The strain normal to the plane of SiSn3O8 (R-3) as a function of biaxial strain in the (10-10) plane

We want to find the biaxial strain in the (10-10) plane at which the strain normal to the plane of SiSn3O8 (R-3) comes to 2.770 %, to within 0.200 %, and use rigid-ion Morse calculations in LAMMPS 22 Jul 2025 for this purpose. It is worth keeping in mind that the runs are limited to a fixed set of settings, namely -3, -1.5, +1.5 and +3 %.

The search begins at +1.5 %, where the value is −1.129 %.

As a crystal that is stretched in a plane usually gets thinner across it, and the present value is too low, the search moves towards −1.5 %. With this setting we obtain 1.261 %.

Drawing a straight line through the last two results, we expect the target near −3.4 %. We run the closest available setting, −3 %, and obtain 2.668 %.

The result therefore meets the target of 2.770 % within the tolerance, and we end the search.

The table below lists every run described above, in the order in which it was made.

```
strain (%)  normal strain (%)
1.5                    −1.129
−1.5                    1.261
−3                      2.668
```